Among 15 films with (10-11) faces, I searched for the one whose work function is 3.39 eV, with a tolerance of 0.10 eV. I calculated the work function for each candidate in turn using r2SCAN in VASP 6.6.1.

Earlier calculations give the mean nearest-neighbour distance for every candidate. I list them below.

```
candidate       crystal structure                    film  mean nearest-neighbour distance (Å)
Sc(10-11)                     hcp                   5.0 Å                                 3.06
B(10-11)                     R-3m                  12.0 Å                                 1.70
Ca2N(10-11)                  R-3m                   9.1 Å                                 2.36
B6P(10-11)                   R-3m                   9.5 Å                                 1.75
TaVB4(10-11)                    –  8 Å, Ta at the surface                                 1.88
Hf2SeN2(10-11)              P-3m1                   5.6 Å                                 2.15
LaAu2(10-11)               P6/mmm                   5.4 Å                                 2.85
MoB2(10-11)                P6/mmm                   4.1 Å                                 1.84
RhPb(10-11)                P6/mmm                  12.1 Å                                 2.67
Al(10-11)                    R-3m                   5.8 Å                                 2.58
Ba2N(10-11)                  R-3m                  13.4 Å                                 2.65
BaSr4(10-11)                 R-3m                  10.9 Å                                 4.23
BaSi2(10-11)               P6/mmm                  11.6 Å                                 2.70
Ag(10-11)                    R-3m                   4.9 Å                                 2.82
CdIr4(10-11)                 R-3m                   7.1 Å                                 2.64
```

Earlier results for films with (10-11) faces show that those with a larger mean nearest-neighbour distance mostly have a smaller work function. I used this to guide my choice.

I began the search with CdIr4(10-11) and obtained 4.83 eV. Since the result was above the target, I moved to a larger mean nearest-neighbour distance and tried Sc(10-11) (3.06 Å), which gave 3.35 eV. This crystal matches the target of 3.39 eV within the tolerance, which ended my search.